### Searching crystals that contain gold for a wanted Young's modulus

The goal is to find, among 9 crystals that contain gold, one with a Young's modulus of 63.2 GPa to within 4.0 GPa. We compute the Young's modulus candidate by candidate, using PET-OMat-S in UPET 0.3.1.

From earlier calculations we already know the volume per atom of each candidate:

```
candidate     structure  volume per atom (Å³)
AlGaAu     half-Heusler                19.033
ScAlAu           P6_3mc                18.550
CoAuSi2          Pmc2_1                14.235
CuAuSn2            P3m1                21.600
In2Au      antifluorite                24.472
AlAuIr3B7            Pm                10.695
AlAuTe2            P3m1                31.619
FeCuAuPt           Pmm2                14.493
Y3Au3Se5S            R3                27.366
```

We can lean on earlier results here. For crystals that contain gold, a larger volume per atom mostly comes with a lower Young's modulus. Starting with Y3Au3Se5S, we get a Young's modulus of 30.1 GPa. The result lies below the target. The next candidate therefore has a smaller volume per atom, namely CuAuSn2 at 21.600 Å³, and gives 64.0 GPa. That matches 63.2 GPa, so the search ends here after two runs.